### Matching the density of ZrHf2Si4SnO16 (Immm) to a target through the biaxial strain in the (001) plane

Using the unnamed code and r2SCAN+D3(BJ)-ATM, we sought the biaxial strain in the (001) plane at which the density of ZrHf2Si4SnO16 (Immm) comes to 6.64 g/cm³, with a tolerance of 0.02 g/cm³. The calculations are limited to -3.6, -2.4, -1.2 and 0 %.

A first calculation at 0 % yields 6.43 g/cm³. Because stretching a crystal usually lowers its density, a result that is too low points to -2.4 %. That run gives 6.63 g/cm³. The result is within tolerance, which ends the search after two runs.